ZrTi7N4 (Amm2): which strain along [001] under uniaxial stress gives a volume per atom of 12.54 Å³, to within 0.01 Å³? Calculations with r2SCAN in the unnamed code should answer this. Only -3, -2, -1 and 0 % can be run, and nothing else is available.

First run at 0 %: 12.76 Å³. -1 % next, because the value is too high and stretching a crystal usually gives it more volume. Result: 12.69 Å³. A straight line through the last two runs reaches the target at about -3.1 %. Nearest available setting is -3 %, which gives 12.54 Å³. That meets the target of 12.54 Å³ within tolerance. No further runs needed.

Summary of the runs above, earliest first.

| strain (%) | volume per atom (Å³) |
|---|---|
| 0 | 12.76 |
| -1 | 12.69 |
| -3 | 12.54 |